This section determines the biaxial strain in the (001) plane at which NaReO4 (I4_1/a) attains a minimum direct gap of 3.870 eV, within 0.008 eV, using r2SCAN+rVV10 calculations carried out in VASP. Before these calculations, all structures were relaxed with PBEsol. Calculations are available at 0, +1.2, +2.4 and +3.6 % and at no other settings.

A first calculation is made at +3.6 % and returns 3.977 eV.

The first run was placed at one end of the range of settings, and its result came out too high. Only settings on one side are left to try, so the search moves to +2.4 %, which gives 3.920 eV.

Fitting a straight line to the last two runs gives an estimate of about +1.3 % for the target. With +1.2 % as the nearest available setting, the result is 3.867 eV.

The target of 3.870 eV is thereby met within the tolerance, after three runs in all.